Using PET-OMat-S in UPET 0.3.1, we calculate the longitudinal speed of sound of 9 crystals that contain cobalt one at a time until one reaches 5.246 km/s, within 0.040 km/s. For each candidate, the mean atomic mass is known in advance, as the following table shows.

| candidate | mean atomic mass (u) |
|---|---|
| Hf3Co3SiGe2 (P-62m) | 98.4 |
| NbCoAg (Imma) | 86.6 |
| CoPdSi2 (P2_1) | 55.4 |
| CoNiGe4 (R-3m) | 68.0 |
| Li2CdCo6Si3 (Cmmm) | 47.0 |
| Cd3CoSeS3 (Amm2) | 71.4 |
| TaCo2O4 (Imma) | 51.8 |
| VCoSi2 (P4/mmm) | 41.5 |
| Mg5Co9As7 (P-6) | 56.0 |

Among crystals that contain cobalt, a higher mean atomic mass has mostly gone together with a lower longitudinal speed of sound in earlier results. This trend, which we apply only within crystals that contain cobalt, guides our choice.

1. VCoSi2 is calculated first, and its longitudinal speed of sound is 6.294 km/s.
2. The value is too high. A higher mean atomic mass should help, so we take Cd3CoSeS3, whose mean atomic mass is 71.4 u, and obtain 4.080 km/s.
3. A straight line through the last two results puts the target at a mean atomic mass of about 55.7 u. Of the candidates left, Mg5Co9As7 comes nearest with 56.0 u, and it gives 5.241 km/s.

We have therefore found the crystal in question and can stop here.